Locating a desired value of minimum direct gap among crystals of three elements

To find which of 12 crystals of three elements reaches a minimum direct gap of 4.8 eV to within 0.2 eV, candidates were calculated in turn using HSE06@PBE as implemented in GPAW 26.7.0. The crystal structures used in these calculations had previously been relaxed with PBE. The table below gives the known mean atomic mass of every candidate.

```
candidate,mean atomic mass (u)
CdSn3O4 (Cm),66.6
TaClO2 (P4/mmm),62.1
In3B5N8 (C2),31.9
BAsO4 (I-4),25.0
LiAgH2 (Pmn2_1),29.2
Sr2SBr2 (Ibam),73.4
TaAsO5 (Pnma),48.0
SnPbO3 (R32),74.8
Li3PO4 (Pnma),14.5
Hg4GeS6 (Cc),97.0
ZrSn3S8 (R-3m),58.7
Li5SbO5 (C2/m),21.5
```

Earlier results for crystals of three elements show that those with a higher mean atomic mass mostly have a smaller minimum direct gap, and this trend guided the choice.

The search begins with Sr2SBr2, which gives 4.0 eV.

This is too low, so a crystal with a lower mean atomic mass is taken next: TaClO2, with a mean atomic mass of 62.1 u. It gives 3.9 eV.

The value for TaClO2 departs from the expected trend, and the mean atomic mass is therefore not all that counts. As the value is below the target, ZrSn3S8 is chosen next for its lower mean atomic mass of 58.7 u, and it gives 1.6 eV.

The outcome for ZrSn3S8 runs counter to the expected trend, so the mean atomic mass cannot be the sole guide. As the value is below the target, Li5SbO5 is chosen next for its lower mean atomic mass of 21.5 u, and it gives 4.9 eV.

This crystal is therefore the one that was sought, and the search ended there.